# Finding the strain along [001] under uniaxial stress that gives AlCu (P-1) a chosen mean nearest-neighbour distance

We want the strain along [001] under uniaxial stress at which AlCu (P-1) has a mean nearest-neighbour distance of 2.485 Å, within 0.001 Å. To find it, runs are made with PBE in VASP 6.6.1. A run may be requested at -2, -1, 0, +1 and +2 %, but not at any other setting.

We begin at 0 %, which gives 2.473 Å. The value so far is too low. Since stretching a crystal usually moves its atoms apart, the next setting to try is +2 %, which gives 2.485 Å. This is within the tolerance of the target, and the search is complete.